### Density of BaO (NiAs type) as a function of pressure

The aim is to find the pressure at which BaO (NiAs type) has a density of 7.21 g/cm³ to within 0.05 g/cm³. Each run is an r2SCAN calculation in VASP 6.6.1. Runs are restricted to 0, 4, 8, 12 and 16 GPa, with no intermediate settings possible.

Starting from 12 GPa gives 7.01 g/cm³.

The value so far is too low. Since pressure raises the density, the next run uses 16 GPa, which gives 7.23 g/cm³.

This is within the tolerance, so the search ends after two runs.

Exactly 7.21 g/cm³ would lie at about 15.64 GPa, interpolated between the runs.